Among 11 crystals that contain indium, one is sought whose minimum direct gap equals 1.4 eV, to within 0.1 eV. Candidates are calculated one after another with LAK, using VASP. The crystal structures used in these calculations had previously been relaxed with PBEsol. For all candidates, the mean atomic mass is available beforehand and appears in the table that follows.

```json
[
  {"candidate": "InAlN2 (P3m1)", "mean atomic mass (u)": 42.5},
  {"candidate": "ScIn3O6 (R3)", "mean atomic mass (u)": 48.5},
  {"candidate": "GaInSbP (Pm)", "mean atomic mass (u)": 84.3},
  {"candidate": "In2GeSnO7 (Cm)", "mean atomic mass (u)": 48.5},
  {"candidate": "Y2ScInN4 (R3m)", "mean atomic mass (u)": 49.2},
  {"candidate": "TaInO4 (P2/c)", "mean atomic mass (u)": 60.0},
  {"candidate": "In2AgAuO4 (P-6m2)", "mean atomic mass (u)": 74.8},
  {"candidate": "Al2GaInO6 (Cm)", "mean atomic mass (u)": 33.5},
  {"candidate": "AlIn2AsP2 (I-4m2)", "mean atomic mass (u)": 65.6},
  {"candidate": "In2O3 (Pnma)", "mean atomic mass (u)": 55.5},
  {"candidate": "Ga2InAs3 (I-4m2)", "mean atomic mass (u)": 79.8}
]
```

Among crystals that contain indium, previous calculations indicate that a higher mean atomic mass generally accompanies a smaller minimum direct gap. The search is directed accordingly. Starting with Ga2InAs3, the calculated minimum direct gap amounts to 1.0 eV. The value lies below the target. The next candidate is therefore In2AgAuO4, with a lower mean atomic mass of 74.8 u, and its calculation yields 1.4 eV. This crystal is therefore the one sought, and the search concludes.